Among 13 crystals of space group Imm2, we look for one whose minimum direct gap comes to 1.587 eV within 0.100 eV, calculating the minimum direct gap with r2SCAN in the unnamed code for one candidate after another. The table below gives the formation energy of every candidate, taken from earlier calculations.

| candidate | formation energy (eV/atom) |
|---|---|
| Ga3As2P | -0.48 |
| LaSc3InN5 | -1.48 |
| AlGa2Sb2As | -0.32 |
| Ga2InSb3 | -0.23 |
| GeBi2Te2Se2 | -0.16 |
| Sr2Ca2Sb2O | -1.82 |
| Sc3GaInN5 | -1.29 |
| ZnCdHgS3 | -0.67 |
| AlInBAs3 | -0.13 |
| CaHf2PbO6 | -3.18 |
| MgZnHgTe3 | -0.59 |
| Zn4CdTe4Se | -0.61 |
| YScAl2O6 | -3.55 |

Earlier results for crystals of space group Imm2 show that those with a higher formation energy mostly have a smaller minimum direct gap. This guides the choice among the candidates.

The search starts with MgZnHgTe3, and the result is 1.119 eV.

Since the result falls short of the target, we turn to a lower formation energy and take Sc3GaInN5, with -1.29 eV/atom, which gives 1.578 eV.

The value lies within the tolerance, so this is the crystal the search was meant to find.